We ask at which biaxial strain in the (0001) plane the density of MgZnSe2 (R3m) reaches 4.312 g/cm³ within 0.008 g/cm³, and answer this with LDA calculations in VASP. We compute this quantity only at -0.75, 0, +0.75 and +1.5 %.

The search begins at -0.75 %, which yields 4.415 g/cm³. With the current value too high, we turn to 0 %, because stretching a crystal usually lowers its density. This run yields 4.374 g/cm³. Since the step points in the right direction but is too small, the next run is at +1.5 %. It yields 4.294 g/cm³. The runs at 0 % and +1.5 % enclose the target. A run at +0.75 %, in between, gives 4.333 g/cm³. The results for +0.75 % and +1.5 % enclose the target of 4.312 g/cm³, but the available settings do not allow a closer approach. The nearest result comes from +1.5 % and equals 4.294 g/cm³. Linear interpolation gives an estimate of about +1.15 % for the target.